**Search among crystals that contain yttrium for a specified band gap**

Among 8 crystals that contain yttrium, the one with a band gap of 1.2 eV, within 0.2 eV, was sought. The band gap was calculated for one candidate at a time at the PBEsol level with SIESTA.

The formation energy of each candidate, as known from earlier calculations, is listed in the following table.

| candidate | formation energy (eV/atom) |
|---|---|
| Y2Sc2GaIn2N7 (Imm2) | -1.244 |
| YNiGe3 (Cmmm) | -0.642 |
| YScAl2O6 (P-3m1) | -3.386 |
| YGa3B4O12 (R32) | -2.462 |
| LaY2ScO6 (P3m1) | -3.610 |
| BaY2Zr (P-6m2) | 0.189 |
| YIn3N4 (Pmmm) | -0.530 |
| YSc2N3 (P-3m1) | -2.214 |

For crystals that contain yttrium, earlier results indicate that the band gap is mostly smaller when the formation energy is higher. This relation was applied in selecting the candidates. The first candidate was BaY2Zr, for which a band gap of 0.0 eV was obtained. As the value was too low, YNiGe3 was taken next because of its lower formation energy of -0.642 eV/atom. A value of 0.0 eV was obtained. A crystal with a lower formation energy was required, since the result was too low. For Y2Sc2GaIn2N7, with -1.244 eV/atom, the calculation yielded 1.2 eV. Agreement within the tolerance was thereby obtained, and the search among the crystals was ended after three runs.